## Finding the biaxial strain in the (001) plane that gives ZrHfSn2S8 (Pm) a target effective electron mass

At which biaxial strain in the (001) plane does the effective electron mass of ZrHfSn2S8 (Pm) reach 0.70 mₑ, within 0.01 mₑ? This is answered here by calculations with PBE+D3(BJ) in VASP. For reference, the available settings are -2, -1, 0, +1 and +2 %, and no others.

The first run, at 0 %, gives 0.74 mₑ. With the value too high and only one point so far, we add a run at +2 %, which gives 0.82 mₑ.

From the last two runs, a linear estimate gives roughly -1.0 %. The next run is at -1 %, the nearest available setting, with a result of 0.70 mₑ. With this, the target of 0.70 mₑ is reached within the tolerance, and no further runs are needed.